Which biaxial strain in the (0001) plane brings Al5As4P (R3m) to the wanted mean nearest-neighbour distance?

We look for the biaxial strain in the (0001) plane at which the mean nearest-neighbour distance of Al5As4P (R3m) reaches 2.4396 Å, within 0.0010 Å, and answer this with revTPSS calculations in VASP 6.6.1. At present the workflow accepts just the settings -1, -0.5, 0, +0.5 and +1 %.

At +1 %, the first calculation yields 2.4425 Å.

The last run leaves the value too high. It is known that stretching a crystal usually moves its atoms apart. Accordingly, the next run takes 0 %, giving 2.4328 Å.

A straight line through the last two runs reaches the target at about +0.70 %. The nearest available setting is +0.5 %, and it gives 2.4391 Å.

The result matches 2.4396 Å within the tolerance, and the search stops after three runs.